# Which value of the strain along [0001] under uniaxial stress brings SiC (P6_3mc) to the wanted c-axis lattice thermal conductivity at 300 K

My goal was a c-axis lattice thermal conductivity at 300 K of 259.0 W/(m K) for SiC (P6_3mc), within 1.0 W/(m K), by adjusting the strain along [0001] under uniaxial stress. I did the calculations in VASP 6.6.1 at the PBEsol level. Any run I do has to be at one of -0.8, 0, +0.8 and +1.6 %, as no other settings are possible.

The first calculation was at -0.8 %. It came out at 263.2 W/(m K).

The value from my first run was too high, and that run had used the last setting available in that direction. That left one side only, so I tried +0.8 % and got 249.3 W/(m K).

A linear estimate from the two latest runs gives about -0.32 %. The nearest available setting is 0 %, and there the result was 258.8 W/(m K).

Close enough to the target, so I stopped here.